## Search among crystals that contain aluminium for a target minimum direct gap

We have been working through 11 crystals that contain aluminium to find one with a minimum direct gap of 4.75 eV, within 0.10 eV, by calculating the minimum direct gap of each candidate in turn with PBEsol in VASP.

As a starting point, the mean nearest-neighbour distance of each candidate, obtained in earlier calculations, is given in the table below.

```json
[
  {"candidate": "Al2O3 (Cmcm)", "mean nearest-neighbour distance (Å)": 1.87},
  {"candidate": "Al2Ga3N5 (R3m)", "mean nearest-neighbour distance (Å)": 1.92},
  {"candidate": "Cs2AlCuCl6 (P-3m1)", "mean nearest-neighbour distance (Å)": 2.60},
  {"candidate": "CsAlC2O6 (R-3)", "mean nearest-neighbour distance (Å)": 1.52},
  {"candidate": "Mg2AlTlCl8 (Cmmm)", "mean nearest-neighbour distance (Å)": 2.39},
  {"candidate": "Al3AsP2 (I-4m2)", "mean nearest-neighbour distance (Å)": 2.39},
  {"candidate": "Sc4Al2GaInN8 (Cmmm)", "mean nearest-neighbour distance (Å)": 2.11},
  {"candidate": "Al3GaH12 (R-3m)", "mean nearest-neighbour distance (Å)": 1.73},
  {"candidate": "La2AlBO6 (P4/mmm)", "mean nearest-neighbour distance (Å)": 1.91},
  {"candidate": "Al3InAs4 (Pm)", "mean nearest-neighbour distance (Å)": 2.47},
  {"candidate": "YAl2InN4 (C2/m)", "mean nearest-neighbour distance (Å)": 2.12}
]
```

Since earlier work on crystals that contain aluminium found that a larger mean nearest-neighbour distance usually accompanies a smaller minimum direct gap, the candidates were chosen with this in mind.

1. For Al2O3, the first candidate, the minimum direct gap turned out to be 4.47 eV.
2. That was lower than wanted, so the search continued with Al3GaH12, which has a smaller mean nearest-neighbour distance at 1.73 Å. Its result was 3.05 eV.
3. With Al3GaH12, the result moved away from the target instead of toward it, a reminder that the mean nearest-neighbour distance does not decide everything. The search continued. With the value below the target, we moved to CsAlC2O6, whose mean nearest-neighbour distance of 1.52 Å is smaller, and found 4.79 eV.

With this result the sought crystal had been found, and no further candidates were examined.